**Searching crystals that contain strontium for a wanted formation energy**

I looked for a crystal among 11 crystals that contain strontium with a formation energy of -1.886 eV/atom within 0.100 eV/atom, calculating one candidate at a time with PBEsol in Quantum ESPRESSO.

Earlier calculations already give the volume per atom of every candidate. They are listed below.

| candidate | structure | volume per atom (Å³) |
|---|---|---|
| SrAg4P2 | R-3m | 19.04 |
| Sr2ScNbO6 | P4/mmm | 13.15 |
| BaSrHf2O6 | Pmm2 | 14.12 |
| Sr2CdFeO4 | I4/mmm | 14.12 |
| Sr3Hf2O7 | I4/mmm | 14.47 |
| SrLaInO4 | I4mm | 15.04 |
| SrLaScO4 | I4mm | 14.27 |
| Sr2HfSnO6 | P4/mmm | 13.56 |
| SrCl2 | P-62m | 24.54 |
| SrCd2Si2 | I4/mmm | 21.89 |
| Sr3Co2Br2O5 | I4/mmm | 16.03 |

Among crystals that contain strontium, a larger volume per atom has mostly gone with a higher formation energy in earlier results. That guided the choice here.

1. I started with SrLaScO4. Its formation energy comes out as -3.346 eV/atom.
2. Too low. I moved to a larger volume per atom with SrAg4P2 (19.04 Å³), which gives -0.301 eV/atom.
3. The linear estimate from the last two results is a volume per atom of about 16.56 Å³. The closest remaining candidate is Sr3Co2Br2O5, at 16.03 Å³, giving -1.984 eV/atom.

This crystal is the one being sought, so the search ends after three runs.